This search aims to find which of 13 crystals of space group P4mm reaches a maximum zone-centre phonon frequency without LO shift of 282.1 cm⁻¹, to within 10.0 cm⁻¹. The calculations use rev-vdW-DF2 in VASP 6.6.1, one crystal after another. Each candidate's volume per atom has been calculated before, and those values are collected below.

```
candidate  volume per atom (Å³)
Al2TlPC                   19.89
MgTiO3                    12.46
CdSnS2                    24.44
MgSnS2                    24.41
LiPO2                     11.08
PbZrO3                    14.66
LiSbO2                    14.61
Fe2SeS                    17.01
PbTiO3                    12.78
GeSnS2                    23.20
LiAsO2                    12.20
SnPbO3                    13.99
LiBiO2                    14.12
```

The choice is guided by a trend seen in earlier results for crystals of space group P4mm: those with a larger volume per atom mostly have a lower maximum zone-centre phonon frequency without LO shift.

The calculation begins with MgTiO3 and returns 805.4 cm⁻¹. That is too high, so the next candidate should have a larger volume per atom: CdSnS2, with 24.44 Å³. It gives 283.1 cm⁻¹. This is within the tolerance of the target value, so this crystal is the answer.